### Search among crystals of three elements for a given effective hole mass

The aim is to find which of 15 crystals of three elements has an effective hole mass of 0.644 mₑ, within 0.040 mₑ. The effective hole mass is calculated for one candidate at a time with GLLB-SC in GPAW. Before the present calculations, each structure was relaxed with PBE+D3(BJ). The band gap of each candidate is known from earlier calculations and is listed below.

```
candidate  structure  band gap (eV)
CdHgCl4         C2/m            4.1
MoTeSe         P-3m1            0.6
ZnGeBr6           R3            2.5
YScCl6            R3            6.7
Ga2SeS         P-6m2            1.9
ZrHf2S6         C2/m            1.7
Mo4Se7S         P3m1            1.0
TiBr2F2         Cmmm            1.7
WMoS4          P-6m2            1.3
As4P3Br3          Cm            0.9
WMo3S8          Pmm2            1.2
Hf3SeS5         P31m            1.6
TaSbCl8         Cmmm            2.1
CaMgCl4         P2/m            8.8
W2TeSe3        P-6m2            0.9
```

The choice is guided by earlier results for crystals of three elements: a larger effective hole mass is mostly found where the band gap is larger.

The search starts with YScCl6, which gives 1.536 mₑ. The result is too high, so the next candidate has a smaller band gap: W2TeSe3, at 0.9 eV. It gives 0.574 mₑ. On a linear estimate, the target corresponds to a band gap of about 1.3 eV. Among the candidates not yet tried, WMoS4 is closest with 1.3 eV. Its result is 0.670 mₑ. With this result the target of 0.644 mₑ is met, and the search stops after three runs.